Goal for BaCuSb (P6_3/mmc): find the biaxial strain in the (10-10) plane that gives a volume per atom of 28.17 Å³, to within 0.04 Å³. Runs are done in VASP at the PBEsol level. The available settings are 0, +0.5, +1 and +1.5 %, and no others can be run.

First run at +0.5 %: 28.24 Å³. Stretching a crystal usually gives it more volume. With the value too high, that points to 0 % as the next setting. Result: 28.06 Å³. Result: no setting found. The target, 28.17 Å³, lies between what 0 % and +0.5 % give. These two are neighbours and both fall outside the tolerance. Of the two, +0.5 % is closer, at 28.24 Å³. A linear estimate places the target near +0.31 %.